# Finding the pressure that gives ZrN (rock salt) a chosen mean nearest-neighbour distance

This section looks for the pressure at which ZrN (rock salt) has a mean nearest-neighbour distance of 2.276 Å. A deviation of 0.001 Å is allowed. The calculations use MS2 in GPAW. Runs are possible only at the following settings: 0, 2.5, 5 and 10 GPa.

A first run is made at 0 GPa. It gives 2.283 Å. So far the result is too high. Since pressure usually brings the atoms closer together, the next setting should be 5 GPa. The run with 5 GPa gives 2.269 Å. The last two runs define a straight line. This line reaches the target at roughly 2.5 GPa. The run at the nearest setting, 2.5 GPa, gives 2.276 Å. This value is close enough to 2.276 Å. No further runs are needed.